## Target mean nearest-neighbour distance of TiMo7 (C2/m) and the strain along [001] under uniaxial stress that yields it

Using Quantum ESPRESSO with LDA, we locate the strain along [001] under uniaxial stress at which TiMo7 (C2/m) reaches a mean nearest-neighbour distance of 2.6467 Å to within 0.0040 Å. The available settings are limited to -3, -2, -1 and 0 %.

We start at -2 % and obtain 2.6218 Å. So far the result is too low. From physics, stretching a crystal usually moves its atoms apart. This points to -1 %, and the run gives 2.6483 Å. The result meets the target of 2.6467 Å within the tolerance, so the search stops after two runs.